# A target band gap among crystals that contain zirconium

Using vdW-DF-C09 in SIESTA 5.4.2, we work through 14 crystals that contain zirconium, one at a time, in search of a band gap of 2.42 eV within 0.10 eV. Each candidate comes with a known mean atomic mass, collected in the table below.

```
candidate         mean atomic mass (u)
SrZrO3 (P4/mbm)                   45.4
ZrHfTiN3 (Imm2)                   59.9
ZrO2 (fluorite)                   41.1
ZrS2 (CdI2 type)                  51.8
Zr2Al2O7 (C2/m)                   31.7
ZrTe2 (R-3m)                     115.5
SrZrO2 (R3m)                      52.7
ZrWSe4 (P3m1)                     98.5
Zr5AlSiC3 (R3m)                   54.7
ZrHf2SnS8 (P2/m)                  68.6
ZrSnPb2O6 (P4mm)                  72.0
Sr2ZrTiO6 (Pmm2)                  41.0
ZrHf2Se3S3 (Cm)                   86.8
ZrNbPb2O6 (P4mm)                  69.5
```

The choice follows a trend from earlier results for crystals that contain zirconium: where the mean atomic mass is higher, the band gap is mostly smaller.

The first candidate is Zr5AlSiC3, and its band gap comes out as 0.00 eV. We continue with Zr2Al2O7, whose mean atomic mass is lower at 31.7 u, because the last result is too low. This yields 3.35 eV. The last two results, joined by a straight line, point to a mean atomic mass of about 38.1 u. Among the candidates left, Sr2ZrTiO6 with 41.0 u is nearest, and its result is 2.42 eV. The result matches the target within the tolerance, which identifies this crystal as the one sought.